For 13 films with (001) faces, the electron affinity is computed candidate by candidate with WC in SIESTA 5.4.2 until one reaches 2.695 eV within 0.100 eV. From earlier calculations, the candidates have the following band gaps:

| candidate | crystal structure | film | band gap (eV) |
|---|---|---|---|
| Mg2PbSe3(001) | – | 9 Å, Mg at the surface | 0.309 |
| PbS(001) | rock salt | 12.0 Å | 1.171 |
| CrO2(001) | P4_2/mnm | 5.8 Å | 0.587 |
| Si(001) | diamond | 9.5 Å, H-capped | 1.208 |
| Ta3N5(001) | Cmcm | 10.2 Å | 1.120 |
| LiAlO2(001) | P4_12_12 | 4.7 Å | 3.448 |
| La4Y2O9(001) | C2/m | 8.8 Å | 4.024 |
| CdSb(001) | Pbca | 17.1 Å | 0.422 |
| PbSe(001) | – | 9 Å, Pb at the surface | 0.789 |
| PbTe(001) | rock salt | 9.7 Å | 0.859 |
| Mg3Ge2O5(001) | – | 10 Å, Ge at the surface | 1.981 |
| GeSnO4(001) | – | 8 Å, O at the surface | 0.845 |
| SnO2(001) | rutile | 6.4 Å | 0.560 |

For films with (001) faces, a smaller electron affinity is mostly found together with a larger band gap, according to earlier results. Candidates are chosen accordingly. The search starts with SnO2(001): 6.300 eV. Since the result is too high, the next candidate has a larger band gap. LiAlO2(001), with 3.448 eV, gives 2.648 eV. With this result, the crystal matching the target of 2.695 eV is found.